Which of the 10 crystals of space group P-4m2 has a Debye temperature of 269.7 K, within 10.0 K? We calculate the Debye temperature of one candidate after another with PBEsol in VASP. For each candidate, the mean atomic mass is known in advance, as the following table shows.

```
candidate   mean atomic mass (u)
ZrTiPd2Sn2                 98.23
Al2Ga3InP6                 46.98
Hf2SiGeS2                  86.97
SiSnC2                     42.70
Mg2Ag2SbAs                 76.84
B2SbAs                     54.58
In4Sb3N                   104.82
MgHgS2                     72.25
Co2NCl                     41.83
MgCdTe2                    97.98
```

Within crystals of space group P-4m2, those with a higher mean atomic mass have in earlier results mostly shown a lower Debye temperature, so the mean atomic mass serves as a guide when choosing among the candidates.

In4Sb3N is calculated first, and its Debye temperature is 177.3 K.

As this falls short, the next choice is Hf2SiGeS2, whose mean atomic mass of 86.97 u is lower, and its result is 433.0 K.

A straight line through the last two results puts the target at a mean atomic mass of about 98.37 u. Of the candidates left, ZrTiPd2Sn2 comes nearest with 98.23 u, and it gives 324.6 K.

After three runs, the search stops without finding the crystal it was meant to find. The rule behind the search and the values obtained so far place the wanted mean atomic mass between 98.23 u and 104.82 u, but no remaining candidate has a mean atomic mass in that range. Of the crystals computed, ZrTiPd2Sn2 came closest, with 324.6 K.